For NaBr (rock salt), the Debye temperature depends on the pressure. Runs with PET-OMAD-S in UPET find the pressure that gives 246.7 K, within 3.0 K. The choice of setting is limited to 0, 2, 4 and 6 GPa.

First run at 0 GPa. Result: 216.2 K. The value from the first run is too low. That run used an extreme setting, so only one direction is left. We take 2 GPa next. The result is 237.5 K. The value moved toward the target but did not reach it. So the run at 4 GPa goes further. It gives 248.6 K. This matches 246.7 K within the tolerance. The search stops after three runs. Interpolating between runs, the setting for exactly 246.7 K is about 3.66 GPa.